Crystals of three elements and their band gaps: finding a match

We're looking among 9 crystals of three elements for one with a band gap of 2.0 eV, give or take 0.1 eV. Each candidate is calculated with PBE+D4 in CP2K, one after the other. For each candidate the mean atomic mass is already available, as listed below.

| candidate | mean atomic mass (u) |
|---|---|
| GaInP2 (P-4m2) | 61.6 |
| In5SbAs4 (I-4m2) | 99.6 |
| Cd2PCl (P3m1) | 72.8 |
| CsSrF3 (cubic perovskite) | 55.5 |
| Bi3SbTe6 (Cm) | 151.4 |
| In2SiO5 (Pnma) | 42.2 |
| Ga2SiO5 (Pnma) | 30.9 |
| GaIn3Bi4 (Pmm2) | 156.3 |
| Al2SbAs (P-4m2) | 62.7 |

Among crystals of three elements, a higher mean atomic mass has mostly gone with a smaller band gap in earlier results, so we can use the mean atomic mass as a guide.

So we try Bi3SbTe6 first, and the band gap is 0.2 eV. The result is below the target, so we pick a crystal with a lower mean atomic mass, namely Cd2PCl at 72.8 u, and get 0.0 eV. Against what the rule of thumb suggests, Cd2PCl takes us further from the target, which shows the mean atomic mass isn't the whole story. Since that's too low, we look for a lower mean atomic mass. For Ga2SiO5 the mean atomic mass is 30.9 u, and the result is 3.2 eV. Fitting a straight line through the last two results gives a mean atomic mass near 46.6 u. We pick In2SiO5, at 42.2 u, the nearest one left, and get 2.0 eV. This is close enough to the target of 2.0 eV, so the search can stop with this crystal.